Sought: a crystal, out of 8 crystals that contain zinc, whose band gap is within 0.08 eV of 8.56 eV. Method: HSE06. Program: VASP 6.6.1. One candidate per run. All structures had been relaxed with PBE before these calculations.

Candidates and their known mean atomic mass:

| candidate | structure | mean atomic mass (u) |
|---|---|---|
| HfZnF6 | Fm-3m | 44.73 |
| ZnSn2SeS2 | P3m1 | 74.32 |
| HfZnTl2S4 | C2/m | 97.61 |
| MgZn2Te3 | P3m1 | 89.64 |
| Zn2HgAsP | P4mm | 87.45 |
| ZnSnTeSe | R3m | 97.67 |
| MgZnCdTe3 | P3m1 | 97.48 |
| Mg2ZnCdSe4 | P-42m | 67.79 |

Earlier results for crystals that contain zinc show that those with a higher mean atomic mass mostly have a smaller band gap. This guides the choice of candidates. The search begins with MgZnCdTe3, for which the calculated band gap is 1.74 eV. Since the result falls short of the target, the search turns to HfZnF6, whose mean atomic mass is lower, at 44.73 u. Its result is 8.58 eV. This meets the target within the tolerance, and the search among the crystals ends here.